This entry documents a search for the biaxial strain in the (0001) plane at which Hf3Ge3N8 (P-6) attains a mean nearest-neighbour distance of 1.889 Å (tolerance 0.001 Å), using r2SCAN in VASP. Calculations are available only at the following settings: -3, -2, -1 and 0 %.

At 0 %, the initial calculation yields 1.902 Å.

As stretching a crystal usually moves its atoms apart, and the value obtained so far was too high, the search continued with −2 %. The result was 1.889 Å.

This value lies within the tolerance of the target, and the search stops after two runs.